## Setting the band gap of ZrHf2Se6 (P-31m) by number of layers

Target: a band gap of 1.75 eV for ZrHf2Se6 (P-31m), within 0.01 eV. Setting: number of layers. Method: PBE0@PBE in GPAW. For the record, PBE+D3(BJ) was used to relax the crystal structures before these values were calculated. For this, the options are 1, 2, 3 and 4 layers, with nothing outside that list.

At 4 layers, the first result is 1.73 eV. Run one used an extreme setting, and its value was too low. That leaves settings on one side only, and 2 layers comes next, giving 1.81 eV. Since the target falls between the results at 2 layers and 4 layers, we try 3 layers, which lies in between. The result is 1.76 eV. That is within tolerance of the target, so the search stops here after three runs.